For MgZnO2 (P3m1), find the biaxial strain in the (0001) plane at which the density comes to 4.30 g/cm³ within 0.01 g/cm³. Each run is a calculation with PBEsol in Quantum ESPRESSO 7.5. Only the following settings are available: -2, -1, 0, +1 and +2 %.

A first calculation at 0 % yields 4.27 g/cm³. Here the value is too low. It is known that stretching a crystal usually lowers its density, so -1 % is chosen next. The run gives 4.31 g/cm³.

The search therefore ends here, after two runs, with a result close enough to 4.30 g/cm³. By interpolation, the setting for exactly 4.30 g/cm³ is about -0.75 %.